At which pressure does the mean nearest-neighbour distance of Co3Pd2PtO6 (C2/m) come to 1.930 Å, within 0.001 Å? Calculations with PW91 in SIESTA answer this. Runs are possible at 0, 2.5, 5 and 10 GPa only.

The initial setting is 0 GPa, and the result is 1.937 Å. The current value is too high. It is known that pressure usually brings the atoms closer together. This points the search to 5 GPa, and the run there gives 1.925 Å. By a linear estimate from the last two runs, the target lies at about 2.9 GPa. At the nearest setting, 2.5 GPa, the result is 1.931 Å. The value falls within the tolerance of the target, which ends the search.